**Finding the biaxial strain in the (100) plane at which LiAgBrCl (P4/mmm) reaches a target strain normal to the plane**

The aim of this part is to find the biaxial strain in the (100) plane at which the strain normal to the plane of LiAgBrCl (P4/mmm) reaches 2.21 %, to within 0.30 %, using PBE calculations in VASP. Only the settings -2.4, -1.2, +1.2 and +2.4 % were available for the runs.

I started with a run at −1.2 %, which gives 1.38 %. It is known that a crystal that is stretched in a plane usually gets thinner across it. As the current value was too low, this pointed towards −2.4 %, and that run returned 2.89 %. Neither −2.4 % nor −1.2 % meets the tolerance, although the target of 2.21 % lies between their results and the two settings are neighbours. The closest result is 2.89 %, from −2.4 %. Drawing a straight line between both results gives about −1.9 % for the target.